At which pressure does the volume per atom of InAg2Au (Heusler) come to 18.0 Å³, within 0.1 Å³? This was determined from PBE calculations in VASP. Calculations can be carried out at 0, 3, 6 and 12 GPa only.

The first run, at 3 GPa, gives 18.4 Å³.

The value so far is too high. Since pressure lowers the volume per atom, the next run uses 6 GPa, which gives 18.0 Å³. With this, the tolerance is satisfied and the search was stopped.